Strain along [100] under uniaxial stress required for a given transverse strain of Al4CuAu (Cccm)

For Al4CuAu (Cccm), the strain along [100] under uniaxial stress is adjusted until the calculated transverse strain lies within 0.1 % of -0.3 %. All runs use PBE in CP2K. Runs can be performed at -2.4, -1.2, +1.2 and +2.4 %, and at no other setting.

Run 1: at -1.2 %, result 0.4 %. Present result: too high. Relevant relation: a crystal that is stretched in one direction usually shrinks across it. Next setting: +1.2 %. Result at +1.2 %: -0.4 %. The tolerance is met, and no further runs are needed. The search took two runs.